Screening crystals of four elements by Debye temperature

This memo tracks a search through 11 crystals of four elements for a Debye temperature of 378 K, within 10 K. Each candidate is run separately with MACE-MPA-0 in MACE 0.3.16. We already have the volume per atom of every candidate from earlier calculations. The table sums it up.

```
candidate   structure  volume per atom (Å³)
Zr2HfNbO8        P2/m                 11.06
Sr2ZrHfP4        Imma                 22.99
ZrCrCN             Cm                 10.31
ZnCdHgTe3          Cm                 34.35
Ta3Nb2VN3          Cm                 13.20
K2TaNbO6       P4/mmm                 13.22
Al4SbAs2P        Pmm2                 23.99
Na4ZnCdS4        I222                 23.37
HfNbSiC           R3m                 14.97
Y2GaInN4           Pm                 16.24
Al3Ga3As5N       Pmm2                 21.32
```

Earlier work on crystals of four elements gives a useful rule of thumb: larger volume per atom, mostly lower Debye temperature. That is what steers the next pick.

We start with Al3Ga3As5N. Its Debye temperature is 315 K. That is too low, so we move to a crystal with a smaller volume per atom: Y2GaInN4, at 16.24 Å³. It gives 351 K. From the last two runs, a linear estimate suggests a volume per atom near 12.43 Å³. Ta3Nb2VN3 is closest among the rest at 13.20 Å³, and it comes out at 421 K. The straight line through the two most recent results hits the target at about 15.07 Å³ in volume per atom. Nearest remaining is HfNbSiC, at 14.97 Å³, giving 373 K. This is the crystal we were looking for, so the search stops after four runs.